### Which of the crystals with the zinc-blende structure has the wanted band gap

Among 12 crystals with the zinc-blende structure, we look for one with a band gap of 0.450 eV, within 0.050 eV. The band gap is calculated for one candidate at a time with WC in FLEUR. The atomic positions and cell shapes come from an earlier relaxation with r2SCAN, a different method from the one used for the values themselves.

Each candidate comes with a known mean atomic mass, as listed here.

| candidate | mean atomic mass (u) |
|---|---|
| TaGe | 126.8 |
| BSb | 66.3 |
| SiC | 20.0 |
| BAs | 42.9 |
| InP | 72.9 |
| HgSe | 139.8 |
| BP | 20.9 |
| GaSb | 95.7 |
| BeSe | 44.0 |
| TiN | 30.9 |
| InSb | 118.3 |
| ZnTe | 96.5 |

Among crystals with the zinc-blende structure, a higher mean atomic mass has mostly gone together with a smaller band gap in earlier results, and the search makes use of this.

We start with HgSe. Its band gap is 0.000 eV. This is too low, so the next candidate should have a lower mean atomic mass: InSb, with 118.3 u. It gives 0.000 eV. To bring the value up toward the target, we take GaSb, with a lower mean atomic mass of 95.7 u. Its result is 0.000 eV. Too low, so we move to a lower mean atomic mass. The choice is InP, whose mean atomic mass is 72.9 u, and its result is 0.453 eV. The target of 0.450 eV has now been reached closely enough, and this crystal ends the search after four runs.